For ZrPbSeO2 (P4/mmm), we search for the pressure that gives a minimum direct gap of 0.881 eV within 0.007 eV. The runs use PBEsol in Quantum ESPRESSO. Calculations are available only at 0, 2.5, 5 and 7.5 GPa.

We start at 0 GPa. This gives 1.016 eV. The search began at an end of the available settings. That result exceeds the target. The next candidate is 5 GPa, on the only side left. It yields 0.926 eV. A linear estimate from the last two runs gives about 7.5 GPa. We run at 7.5 GPa, the closest setting, and obtain 0.881 eV. The tolerance is met, and the search ends here.